# Search over strain along [1-100] under uniaxial stress for the volume per atom of LaCu3Pt2 (P6/mmm)

The question is which strain along [1-100] under uniaxial stress brings the volume per atom of LaCu3Pt2 (P6/mmm) to 17.12 Å³, within 0.01 Å³. It is answered with PET-OMat-S in UPET 0.3.1. The data set covers -1.6, -0.8, 0, +0.8 and +1.6 % and no other settings.

The search begins at 0 %, with a result of 17.16 Å³.

The value so far is too high. Since stretching a crystal usually gives it more volume, the next run uses -0.8 %. It gives 17.12 Å³. That is within the tolerance. In total the search took two runs.